Which of the 10 crystals of space group Pm has a Debye temperature of 148.10 K, within 10.00 K? We calculate the Debye temperature of one candidate after another with PET-OMat-S in UPET. The following table gives the volume per atom of every candidate, as found in earlier calculations.

| candidate | volume per atom (Å³) |
|---|---|
| Hf3NiSi4 | 16.256 |
| Ni7PtSi3Ge | 11.781 |
| Y3Sc3FeSbP | 22.783 |
| Ni5Pd3Si2Ge6 | 14.443 |
| Y4AlGaSb6 | 29.944 |
| SiGe5SnC5 | 14.366 |
| Pd3PtIr2Ge3 | 15.479 |
| Hf3VB4 | 12.028 |
| CoPtSiGe | 14.384 |
| Fe9CoPdPt | 12.566 |

Since earlier results for crystals of space group Pm show that a larger volume per atom mostly comes with a lower Debye temperature, we choose the next candidate with this in mind.

We start with CoPtSiGe and obtain a Debye temperature of 358.86 K. The value is too high. A larger volume per atom should help, so we take Y3Sc3FeSbP, whose volume per atom is 22.783 Å³, and obtain 316.21 K. The result is too high, so we pick Y4AlGaSb6, which has a larger volume per atom of 29.944 Å³. Its calculation gives 151.13 K. This crystal satisfies the target of 148.10 K, which ends the search.